**A search over pressure for a target lattice parameter b of Ta3VO10 (Pm)**

At which pressure does Ta3VO10 (Pm) have a lattice parameter b of 3.749 Å, within 0.006 Å? We answer this question with WC calculations in SIESTA. The calculations are possible at 0, 3, 6 and 9 GPa and at no other setting.

The search starts at 6 GPa, where the result is 3.658 Å.
The current value is too low, and pressure usually shortens the lattice parameters. The next setting is therefore 3 GPa. It returns 3.701 Å.
A linear estimate from the last two points puts the target at about -0.3 GPa. The closest setting available is 0 GPa, and it yields 3.752 Å.
This meets the target of 3.749 Å within the tolerance, and the search finishes after three runs.